Biaxial strain in the (0001) plane as a means of fixing the maximum zone-centre phonon frequency without LO shift of Ga2TeSe (R3m)

This experiment determines, with SevenNet-0+D3(BJ) in SevenNet 0.13.0, the biaxial strain in the (0001) plane at which Ga2TeSe (R3m) has a maximum zone-centre phonon frequency without LO shift within 1 cm⁻¹ of 271 cm⁻¹. Only the settings -2, -1, 0, +1 and +2 % are available for the calculations.

The first run is made at -1 % and gives 277 cm⁻¹.

The result lies above the target. A single run cannot indicate the direction of change, so a second is made at 0 %, returning 271 cm⁻¹. This meets the target of 271 cm⁻¹: at 0 % the result is 271 cm⁻¹, after two runs in all.